The strain along the line at right angles to a shortest lattice vector under uniaxial stress is sought at which CrSBr (single layer) has an ionisation energy of 6.51 eV (tolerance 0.01 eV). Runs are done with r2SCAN in VASP. Calculations are restricted to the settings -2.4, -1.2, 0, +1.2 and +2.4 %.

A first run at 0 % gives a value of 6.59 eV.
Too high. With one point the trend is unknown, so +1.2 % is tried next, giving 6.62 eV.
Fitting a straight line to the last two results puts the target near −3.2 %. A run at −2.4 %, the nearest available setting, yields 6.49 eV.
The target lies between the results at −2.4 % and 0 %. The next run, at −1.2 %, gives 6.54 eV.
No available setting meets the target. Settings −2.4 % and −1.2 % are adjacent and bracket 6.51 eV, yet both miss it by more than the tolerance. Closest result: −2.4 %, with 6.49 eV. A straight line between the two results crosses the target near −1.9 %.